## Pressure needed to reach a target volume per atom in SrRuO3 (cubic perovskite)

We look for the pressure at which the volume per atom of SrRuO3 (cubic perovskite) equals 11.513 Å³, allowing a tolerance of 0.050 Å³. The answer comes from calculations with PBEsol in VASP. Calculations are available only at the following settings: 0, 2.5, 5 and 10 GPa.

We begin at 0 GPa, where the calculation gives 11.960 Å³. Because pressure lowers the volume per atom, a result that is too high tells us which side to search on. The next run uses 2.5 GPa and gives 11.809 Å³. Drawing a straight line through the last two points gives about 7.4 GPa for the target. The nearest setting we can use is 5 GPa. It gives 11.669 Å³. From the last two runs, a linear estimate places the target at roughly 7.8 GPa. The next run is at 10 GPa, the closest available setting, and yields 11.412 Å³. The target of 11.513 Å³ lies between the results for 5 GPa and 10 GPa, which are neighbouring settings, but neither result is within the tolerance. The closer of the two is 10 GPa, at 11.412 Å³. A straight line between the two results reaches the target at about 8.0 GPa.